Using HSE06 in VASP, we look for the biaxial strain in its plane that gives GaInSe2 (single layer) a minimum direct gap of 2.538 eV, within 0.040 eV. A word on the structures: they were relaxed with PBEsol before the calculations reported here. For this question the available settings are 0, +1, +2 and +4 %, and the answer must be drawn from among them.

The search starts at 0 %, where the calculation gives 2.675 eV.

A value that is too high at the very edge of the range leaves only one side to search. Of the settings on that side, +1 % comes next. It gives 2.452 eV. Between the results for 0 % and +1 %, which are neighbours among the available settings, lies the target of 2.538 eV. Neither result falls within the tolerance, so no setting satisfies the search. The nearer is +1 %, giving 2.452 eV, and a straight line between the two results would reach the target at about +0.6 %.